## Mean nearest-neighbour distance among crystals that contain carbon

Which of 13 crystals that contain carbon has a mean nearest-neighbour distance of 2.0667 Å, within 0.0200 Å? The mean nearest-neighbour distance is calculated with PBE in the unnamed code, one candidate at a time.

For guidance, here is the known mean atomic mass of each candidate:

| candidate | mean atomic mass (u) |
|---|---|
| Ge3C (P-6m2) | 57.48 |
| Ga2CO (P3m1) | 41.86 |
| SnC (zinc blende) | 65.36 |
| TiTa8AlC6 (P-6m2) | 99.66 |
| Ti6WMoC2N2 (C2) | 51.59 |
| MgNi3C (Pm-3m) | 42.48 |
| ZrC (P6_3mc) | 51.62 |
| Si2SnC (R3m) | 46.72 |
| TiVWC (R3m) | 73.67 |
| Hf5NbCN5 (P3m1) | 88.95 |
| KCaCO3F (P-6m2) | 22.60 |
| Ge2Te6C (C222) | 102.54 |
| Na3LiC2O6 (Cm) | 16.33 |

The choice is guided by earlier results. For crystals that contain carbon, a higher mean atomic mass mostly means a larger mean nearest-neighbour distance.

The search begins with Na3LiC2O6. The result is 1.6214 Å. The result is below the target, so we pick a crystal with a higher mean atomic mass. This is TiVWC, with 73.67 u. It yields 2.2872 Å. The last two results, joined by a straight line, suggest a mean atomic mass of about 54.68 u. Next is Ge3C, whose mean atomic mass of 57.48 u comes nearest. It gives 2.1323 Å. A linear estimate from the last two results points to a mean atomic mass of about 50.62 u. The closest candidate left is Ti6WMoC2N2, with 51.59 u. Its result is 2.0511 Å. Its result lies within the tolerance of the target value, 2.0667 Å. This crystal is the one sought.